Out of 10 crystals that contain tin, one is sought whose effective electron mass equals 0.303 mₑ within 0.020 mₑ. The effective electron mass is computed candidate by candidate with rSCAN in VASP 6.6.1. For each candidate, earlier calculations provide the band gap. They are summarised below.

```
candidate              band gap (eV)
Ba2ZrSnO6 (P4/mmm)               3.0
Sn3N4 (P6_3/m)                   0.5
Si2GeSnO8 (P1)                   3.7
Si2SnO6 (C222)                   4.0
Si3Ge5Sn2 (I-4m2)                0.3
SrSn3Te4 (Pm-3m)                 0.4
GeSn3O8 (P2)                     2.0
Sr2HfSnO6 (I4/m)                 5.0
Ti4PdPt3Si2Sn2 (Cmm2)            0.9
CaSnB2O6 (R-3)                   4.7
```

In crystals that contain tin, the effective electron mass has mostly increased with the band gap in earlier results. The search relies on this tendency when choosing candidates. The calculation begins with Sn3N4 and yields 0.109 mₑ. The result is below the target. Moving to a larger band gap leads to GeSn3O8, whose band gap is 2.0 eV. The calculation gives 0.210 mₑ. Drawing a straight line through the two latest results gives a band gap of roughly 3.4 eV. Among those left, Si2GeSnO8 lies nearest, at 3.7 eV. It yields 0.649 mₑ. This result is too high. A crystal with a smaller band gap is taken next. This is Ba2ZrSnO6, with a band gap of 3.0 eV, and it gives 0.326 mₑ. The search ends without a match. The results so far and the rule that guided the search put the band gap of the wanted crystal between 2.0 eV and 3.0 eV. None of the untried candidates falls in that range. The closest result was that of Ba2ZrSnO6, at 0.326 mₑ.